The goal is the thickness of a film with (11-20) faces that brings the density of states near the Fermi level of TaNbN2 (P-6m2) to 0.473 states/eV per atom, within 0.020 states/eV per atom. We calculate with PBE in Quantum ESPRESSO. Runs exist only at the following settings: 4.5, 6, 7.4 and 8.9 Å.

At 4.5 Å, the first calculation yields 0.709 states/eV per atom. A value that is too high at the outermost setting leaves only one direction open. The search therefore tries 6 Å next and obtains 0.583 states/eV per atom. The direction is right but the step is too small. A run further on, at 7.4 Å, gives 0.464 states/eV per atom. With this result inside the tolerance, the search is complete.